# Which biaxial strain in the (0001) plane gives Hf4Se7S (P3m1) the band gap we want

What biaxial strain in the (0001) plane puts the band gap of Hf4Se7S (P3m1) at 1.01 eV? Within 0.02 eV is good enough. We try settings one by one with HSE06@PBE in GPAW 26.7.0. Before these runs, the structures had already been relaxed, using rev-vdW-DF2. The choices are -1, 0, +1 and +2 %. Those are the only settings we can run.

Let's begin at +2 %. We get 1.41 eV.

The first run used the extreme setting. Its value came out too high. That leaves one direction. We try 0 % and get 1.18 eV.

Put a straight line through those two points. The target sits at roughly −1.5 %. We run −1 %, the nearest setting, and get 1.01 eV.

That is close enough to 1.01 eV. The search is done after three runs.